Which of 11 crystals of space group R3m that contain oxygen has a minimum direct gap of 1.979 eV, within 0.100 eV? We calculate the minimum direct gap one candidate at a time with WC in SIESTA. Earlier calculations supply the formation energy for all candidates. We list them in the table below.

| candidate | formation energy (eV/atom) |
|---|---|
| RbClO3 | −0.80 |
| BaTiO3 | −3.39 |
| Mg2ZnCdO4 | −2.09 |
| Mg2ZnGeO4 | −1.98 |
| SrHfO2F2 | −3.73 |
| LiSbSeO | −0.94 |
| CaHfO2F2 | −3.77 |
| RbIO3 | −0.94 |
| ZrTiPb2O6 | −2.55 |
| BaHfO2F2 | −3.62 |
| TiSnPb2O6 | −1.95 |

Earlier results for crystals of space group R3m that contain oxygen show that those with a higher formation energy mostly have a smaller minimum direct gap. We use this to guide the choice.

The search begins with BaTiO3 and obtains 2.528 eV. The value lies above the target, so the next candidate has a higher formation energy: ZrTiPb2O6 at −2.55 eV/atom, giving 2.620 eV. Contrary to the rule, ZrTiPb2O6 lands further from the target, so other factors besides the formation energy matter. We continue. Since the value is too high, we choose TiSnPb2O6, with a higher formation energy of −1.95 eV/atom, and obtain 2.508 eV. We need a higher formation energy and take LiSbSeO, with −0.94 eV/atom. It returns 1.952 eV. That matches the target 1.979 eV within the tolerance, and the search stops at this crystal after four runs.